Determination of the share of Al replaced by B at which AlGaAsN (P3m1) attains a specified density

Which share of Al replaced by B gives AlGaAsN (P3m1) a density of 5.051 g/cm³, to a tolerance of 0.040 g/cm³? Runs with PBEsol in VASP settle the question. Calculations are available at the following settings only: 0, 25, 50, 75 and 100 %.

A first run at 0 % gives 4.675 g/cm³.

The search began at the end of the range. That first value was too low. So the remaining settings all lie on one side. Next comes 50 %, which gives 5.054 g/cm³.

The setting 50 % gives 5.054 g/cm³, which meets the target. In all, two runs were needed.

An interpolation between the runs places the exact value of 5.051 g/cm³ at about 49.6 %.